Matching a required ionisation energy within a set of films with (100) faces

Candidates: 11 films with (100) faces. Wanted: an ionisation energy of 7.4 eV, allowing 0.2 eV. Each is calculated in turn with r2SCAN in the unnamed code.

From previous calculations, the mean nearest-neighbour distance of each candidate is as follows.

| candidate | crystal structure | film | mean nearest-neighbour distance (Å) |
|---|---|---|---|
| CsRbO2(100) | Imm2 | 10.5 Å | 2.163 |
| ZnGeO3(100) | Pnma | 7.6 Å | 1.859 |
| WO3(100) | P4/ncc | 10.5 Å | 1.776 |
| ZrO2(100) | Pca2_1 | 13.1 Å | 2.021 |
| HfO2(100) | P4_2/nmc | 3.6 Å | 1.982 |
| PdSe2(100) | Pa-3 | 6.3 Å | 2.468 |
| Sr2ZrSnO6(100) | P4/mbm | 11.6 Å | 2.116 |
| Ag2SiSe3(100) | Cmc2_1 | 18.0 Å | 2.376 |
| BaZrO3(100) | I4/mcm | 9.0 Å | 2.152 |
| ZrTiO4(100) | Pmma | 3.9 Å | 1.895 |
| Ba2CdAs2(100) | Cmc2_1 | 4.6 Å | 2.828 |

Past results for films with (100) faces: where the mean nearest-neighbour distance is larger, the ionisation energy is mostly lower. Choosing candidates on that basis.

1. Run 1: Ba2CdAs2(100), with an ionisation energy of 2.6 eV.
2. Too low, so next a crystal with a smaller mean nearest-neighbour distance: Sr2ZrSnO6(100) (mean nearest-neighbour distance 2.116 Å), which gives 6.2 eV.
3. A straight line through the last two results puts the target at a mean nearest-neighbour distance of about 1.879 Å. Nearest of those left is ZrTiO4(100), at 1.895 Å, and it gives 7.4 eV.

ZrTiO4(100) gives 7.4 eV, close enough to 7.4 eV. Stopping here, three runs in all.